# Ba2SrZr2SnO9 (P3m1): adjusting the pressure to reach a given lattice parameter c

Using UPET and PET-OMat-S+D3(BJ), we look for the pressure at which the calculated lattice parameter c of Ba2SrZr2SnO9 (P3m1) equals 7.22 Å, allowing a deviation of 0.01 Å. The calculations in this exercise can only be run at the following settings: 0, 4, 8, 12 and 16 GPa.

We begin with a run at 8 GPa, which gives 7.10 Å.

Our current result is too low, and we know that pressure usually shortens the lattice parameters. This tells us which side of the range to search, and the next run, with 0 GPa, gives 7.22 Å.

This result is within the tolerance, which completes the search.